### Determination of the share of Mg replaced by Ge that yields a prescribed volume per atom in Mg3ZnO4 (Cmmm)

At which share of Mg replaced by Ge does the volume per atom of Mg3ZnO4 (Cmmm) come to 10.30 Å³, within 0.20 Å³? This is determined below with PBE in SIESTA. The settings considered here are restricted to 0, 33.3, 66.7 and 100 %.

An initial run is made at 0 % and results in 9.89 Å³. The first calculation used the setting at one end of the range and gave a value below the target. The search was accordingly restricted to the remaining side, where 33.3 % yielded 10.95 Å³. No setting was found that meets the target. The results for 0 % and 33.3 %, which are adjacent, enclose 10.30 Å³, yet both lie outside the tolerance. The nearest value, 9.89 Å³, is obtained with 0 %, and a straight line between the two results reaches the target at roughly 13 %.